Among 10 crystals of three elements, we look for one with a longitudinal speed of sound of 4.12 km/s, within 0.20 km/s. The longitudinal speed of sound is calculated with MACE-MPA-0 in MACE for one candidate after another. For each candidate, the table lists the mean nearest-neighbour distance from earlier calculations.

| candidate | structure | mean nearest-neighbour distance (Å) |
|---|---|---|
| Ta3SnTe6 | P6_3/mcm | 2.85 |
| MnZn5O6 | Cm | 2.01 |
| Fe6Ge2B | P-62m | 2.27 |
| Ni6PtSn | P4/mmm | 2.59 |
| CdAs2O6 | P-31m | 1.92 |
| Ag2ICl | R-3m | 2.91 |
| SiPbO3 | cubic perovskite | 2.04 |
| WGeSn | C2/m | 2.75 |
| Ti2SiGe | P2_1/c | 2.49 |
| ZrNi6Si6 | P6/mmm | 2.39 |

For crystals of three elements, earlier results suggest that mean nearest-neighbour distance and longitudinal speed of sound mostly move in opposite directions. A candidate with a larger mean nearest-neighbour distance is therefore likely to have a lower longitudinal speed of sound, and we choose accordingly.

Starting with Ta3SnTe6, we obtain 2.81 km/s.

Too low, then, and so the next candidate should have a smaller mean nearest-neighbour distance. We take Ti2SiGe (2.49 Å) and find 6.81 km/s.

Joining the last two results by a straight line, we expect the target at a mean nearest-neighbour distance near 2.73 Å. The closest remaining candidate is WGeSn (2.75 Å), which gives 4.76 km/s.

The search stops here without finding the crystal. The rule we followed, together with what we have computed, points to a mean nearest-neighbour distance between 2.75 Å and 2.85 Å, but no candidate left to try has a value there. Of the crystals examined, WGeSn came nearest, with 4.76 km/s.